Which of these 12 crystals of space group P3m1 comes to a net spin moment per atom of 0.866 μB, within 0.040 μB? Each is calculated in turn with PBEsol using GPAW. For each candidate, the mean nearest-neighbour distance is already known from previous calculations:

```
candidate	mean nearest-neighbour distance (Å)
TiTa2AlCo8	2.4351
MnNiPt	2.5174
VMnSbAs	2.5186
VMnAsP	2.3499
CrCdTeS	2.6312
Co7Cu2Ag3	2.4948
Co4PtRu2Si2Ge2	2.3792
Ti2NbVCr2N6	2.0680
MgZn2CuO4	1.9574
VSi3C4	1.8940
Co5Ru2Si2Ge2	2.3134
MgCo2O3	1.9335
```

Previous work on crystals of space group P3m1 shows that their mean nearest-neighbour distances and net spin moments per atom mostly increase together, which guides the selection.

Starting with VSi3C4, we obtain a net spin moment per atom of 0.062 μB.

Too low. The next candidate should have a larger mean nearest-neighbour distance, so we take VMnAsP (2.3499 Å). Its result is 0.400 μB.

To raise the result, we choose CrCdTeS, whose mean nearest-neighbour distance of 2.6312 Å is larger. The calculation gives 0.865 μB.

With a value this close to the target of 0.866 μB, this crystal is the answer, found after three runs.